**Looking through crystals of space group Cmcm for the right band gap**

To find which of 13 crystals of space group Cmcm reaches a band gap of 1.97 eV (within 0.10 eV), I calculated candidates one after the other using r2SCAN in GPAW 26.7.0.

From calculations done before, the formation energy of each candidate is as follows:

| candidate | formation energy (eV/atom) |
|---|---|
| CrSbO4 | -1.694 |
| Pd3Mo2 | -0.023 |
| CsYHgSe3 | -1.474 |
| Cu2O | -0.364 |
| Al2In | 0.168 |
| Pt6Si2Ge | -0.641 |
| TaFeO4 | -2.296 |
| BaSrZrO4 | -3.365 |
| CaAg | -0.310 |
| Sn2Pb3O7 | -1.480 |
| Sr3Sn2O7 | -2.577 |
| Ge3Pb | 0.134 |
| K2AgAs | -0.504 |

The guide here was a trend from earlier results for crystals of space group Cmcm, in which a higher formation energy mostly comes with a smaller band gap.

Sn2Pb3O7 came first and gave 2.65 eV.

The value was above the target. Going to a higher formation energy meant Pt6Si2Ge, at -0.641 eV/atom, which gave 0.00 eV.

Drawing a straight line through the last two points suggests a formation energy of roughly -1.265 eV/atom. The closest remaining candidate is CsYHgSe3, at -1.474 eV/atom, which gave 1.91 eV.

This one fits, and the search ended after three runs.